Our question concerns Co6WMo (P-6m2): what pressure brings its lattice parameter a to 5.019 Å, give or take 0.008 Å? To find out, we run EAM calculations in LAMMPS. Only 0, 5, 10, 15 and 20 GPa are available as settings for the runs, and any answer must be chosen from among them.

We begin with a run at 0 GPa, which gives 5.182 Å.

Our current result is too high, and we know that pressure usually shortens the lattice parameters. This tells us which side of the range to search, and the next run, with 5 GPa, gives 5.135 Å.

The linear estimate based on the last two runs is about 17.3 GPa. Since 15 GPa is the nearest setting we have, we run there and find 5.055 Å.

A straight line through the last two runs reaches the target at about 19.5 GPa. The nearest available setting is 20 GPa, and it gives 5.021 Å.

This result is within the tolerance, which completes the search.

Taken together, the calculations above make up the following list of runs, given in chronological order.

```
pressure (GPa)	a (Å)
0	5.182
5	5.135
15	5.055
20	5.021
```